**Selection by change in volume per atom within a set of point defects in crystals that contain platinum**

Among 11 point defects in crystals that contain platinum, which one has a change in volume per atom of -0.69 %? The tolerance is 0.10 %. Candidates are calculated one after another with LDA in VASP.

The candidates and their distances to the site's neighbours, known from earlier calculations, are shown in the table below.

```
candidate   crystal structure                      defect  mean distance to neighbours (Å)
ZrPtSi2                Pmn2_1                      25% As                             2.87
Pt5SiSb                P4/mmm                      20% Ir                             2.44
PdPt                     R-3m  Li-doped, cell of 32 atoms                             2.69
CsPt2Se3                 R-3m  As-doped, cell of 24 atoms                             2.41
PdPtSi2                Pmn2_1  Ge-doped, cell of 32 atoms                             2.63
NiPt3              Cu3Au type                    16.7% Zn                             2.67
HfPtSn2S8                P3m1  Br-doped, cell of 36 atoms                             2.82
VPt3                   I4/mmm                    16.7% Au                             2.74
YCu4Pt                  F-43m  Ni-doped, cell of 24 atoms                             2.42
In2Pt10AsP               Pmmm                      10% Ga                             2.80
YPtSb            half-Heusler                      25% Ge                             2.76
```

Among point defects in crystals that contain platinum, a larger distance to the site's neighbours mostly goes with a larger change in volume per atom. The search uses this rule to choose the next candidate. The first candidate is Br-doped HfPtSn2S8. Its change in volume per atom comes out as 1.17 %. Too high, so we move to a smaller distance to the site's neighbours. The candidate is Li-doped PdPt, at 2.69 Å. The calculation yields -0.63 %. This crystal meets the requirement. The search ends after two runs.